Which of 13 films with (010) faces that contain phosphorus has an electron affinity of 5.2 eV, within 0.1 eV? The electron affinity is calculated with PBEsol in Quantum ESPRESSO 7.5 for one candidate at a time.

Earlier calculations provide the band gap for every candidate, as collected in the following table.

| candidate | crystal structure | film | band gap (eV) |
|---|---|---|---|
| Al2In3As2P3(010) | Cm | 6.1 Å | 0.45 |
| Ga3AsP2(010) | Cm | 17.5 Å | 0.90 |
| AlGa2In2P5(010) | Imm2 | 7.9 Å | 1.07 |
| AlB3PN3(010) | Cm | 4.2 Å | 0.68 |
| Bi4PClO4(010) | C2/m | 3.8 Å | 0.97 |
| Ga5As3P2(010) | Cm | 5.9 Å | 0.20 |
| Ga2InSb2P(010) | Imm2 | 4.3 Å | 0.21 |
| Ga2InP3(010) | Imm2 | 5.9 Å | 0.16 |
| GaPN2O(010) | Cm | 8.8 Å | 2.82 |
| Ga2InAsP2(010) | Cm | 8.0 Å | 1.13 |
| Al3GaSb3P(010) | Cm | 4.2 Å | 1.45 |
| Al2In2As3P(010) | Cm | 8.2 Å | 1.12 |
| Al3GaIn2As3P3(010) | Cm | 12.1 Å | 1.06 |

The choice is guided by earlier results for films with (010) faces that contain phosphorus: in these, a larger band gap mostly comes with a smaller electron affinity. For GaPN2O(010), the first candidate, the result is 4.4 eV. The value falls short, so the choice falls on a smaller band gap: Al3GaSb3P(010) (1.45 eV) yields 3.8 eV. Here the rule of thumb fails: Al3GaSb3P(010) moved the result away from the target, and the band gap is clearly not all that counts. The search proceeds. With the result below the target, Ga2InP3(010) is chosen for its smaller band gap of 0.16 eV. It gives 5.2 eV. Since this is within the tolerance of the target value, this crystal is the one that was looked for, found after three runs.